Finding the strain along [001] under uniaxial stress that gives Sr2TiBr2N2 (I4/mmm) a desired volume per atom

This section seeks the strain along [001] under uniaxial stress at which Sr2TiBr2N2 (I4/mmm) attains a volume per atom of 19.439 Å³, to within 0.030 Å³, using PBEsol as implemented in VASP. Calculations are available only at -1.6, -0.8, 0, +0.8 and +1.6 %, so the answer can be given only in terms of these settings.

Starting at -1.6 %, the first run returns 19.289 Å³. It is established that stretching a crystal usually gives it more volume. As the value found up to this point is too low, the search continued at -0.8 %, where the calculation gave 19.422 Å³. No further calculation is required, as this result already lies within the tolerance.